In this part I wanted to find out at which strain along [001] under uniaxial stress the mean nearest-neighbour distance of CoIrRu (Imm2) reaches 2.558 Å, within 0.002 Å. To answer this I ran calculations with PET-OMat-S in UPET. My calculations are limited to the settings -2.4, -1.6, -0.8 and 0 %.

I started at 0 % and got 2.608 Å. The value so far was too high. Since stretching a crystal usually moves its atoms apart, I moved to -1.6 %, which gave 2.577 Å. From a linear estimate based on the last two runs, the target should be at about -2.58 %. I ran the closest available setting, -2.4 %, and got 2.559 Å. Since this lies within the tolerance, I took it as the final result and stopped.